This search asks which strain along [0001] under uniaxial stress gives Ce2HfO6 (P-3m1) a mean nearest-neighbour distance of 2.232 Å, to within 0.001 Å. Each step is a SevenNet-0+D3(BJ) calculation in SevenNet. Each candidate setting must come from this list: -3, -2, -1 and 0 %.

The search opens at −1 % with a result of 2.237 Å.

So far the result is too high, and physics points the way: stretching a crystal usually moves its atoms apart. The search therefore tries −2 % and obtains 2.232 Å.

That is within the tolerance, so the search stops here.